The question is at which biaxial strain in the (001) plane the maximum zone-centre phonon frequency without LO shift of Sc3InN4 (Cmmm) reaches 625.05 cm⁻¹, within 3.00 cm⁻¹. I answered it with PBEsol calculations in the unnamed code. We can run the calculations at -1.2, 0, +1.2 and +2.4 % and at no other setting.

The first run, at +1.2 %, gives 605.03 cm⁻¹. Too low, and one result says nothing about the direction. The next run, at -1.2 %, gives 633.66 cm⁻¹. From the last two runs, a linear estimate lands at about -0.5 %. At 0 %, the closest setting available, the result is 619.09 cm⁻¹. No available setting hits 625.05 cm⁻¹ within the tolerance. The target falls between -1.2 % and 0 %, and of these 0 % comes closest with 619.09 cm⁻¹. Linear interpolation between them puts the target at roughly -0.5 %.